For AlGaInP3 (Imm2), the aim is a volume per atom of 23.260 Å³ within 0.040 Å³. The biaxial strain in the (001) plane is varied, and each setting is calculated with GFN1-xTB in tblite 0.8.0. Only the settings -2, -1, 0, +1 and +2 % were available for the runs.

The initial setting is +2 %, and it gives 23.518 Å³.

Because stretching a crystal usually gives it more volume, a result that is too high tells us which side of the range to try next. We therefore choose 0 % and obtain 23.144 Å³.

From a straight line through the latest two values, the target falls at roughly +0.6 %. Running the nearest setting, +1 %, gives 23.333 Å³.

No available setting meets the tolerance. The neighbouring settings 0 % and +1 % give results on either side of the target of 23.260 Å³, but neither is close enough. The closer of the two is +1 %, at 23.333 Å³. A straight line between the two results reaches the target at about +0.6 %.

For reference, every run from the preceding steps is collected here in chronological order.

```
strain (%)  volume per atom (Å³)
2                         23.518
0                         23.144
1                         23.333
```